Matching a prescribed electron affinity within films that contain oxygen

Among 12 films that contain oxygen, one with an electron affinity of 4.5 eV within 0.1 eV is sought. Candidates are calculated one after another using RPBE in VASP. The calculations start from structures that had already been relaxed with PBE. Earlier calculations give the band gap of each candidate, as listed in the following table.

| candidate | crystal structure | film | band gap (eV) |
|---|---|---|---|
| HfO2(100) | P4_2/nmc | 3.6 Å | 3.900 |
| AlInCdO4(11-20) | R3m | 8.4 Å | 1.215 |
| In2O3(0001) | – | 10 Å, In at the surface | 1.425 |
| SnO2(100) | P4_2/nmc | 7.2 Å | 0.395 |
| PbAs2O6(11-20) | P-31m | 7.5 Å | 2.934 |
| SrMgO2(001) | Pnma | 17.1 Å | 2.766 |
| InCu3O2(0001) | R-3m | 9.8 Å | 0.189 |
| YIn3O6(0001) | – | 10 Å, Y at the surface | 1.802 |
| ZnO(110) | zinc blende | 8.2 Å | 1.286 |
| SrMoO4(001) | I4_1/a | 12.2 Å | 3.651 |
| SiGeO4(001) | P2/c | 4.7 Å | 3.619 |
| TiSiO4(110) | I4_1md | 8.8 Å | 2.318 |

The choice of candidates rests on a trend seen in earlier results for films that contain oxygen, where a larger band gap mostly comes with a smaller electron affinity. The first candidate is SrMoO4(001), with an electron affinity of 3.4 eV. The value lies below the target. The search therefore moves to SrMgO2(001), with a smaller band gap of 2.766 eV, and obtains 2.6 eV. With SrMgO2(001), the result moves away from the target, which shows that the band gap is not all that counts. The search is continued. As the result falls short of the target, the next candidate has a smaller band gap. This is AlInCdO4(11-20), at 1.215 eV, which gives 4.4 eV. This crystal thus meets the target of 4.5 eV within the tolerance and ends the search after three runs.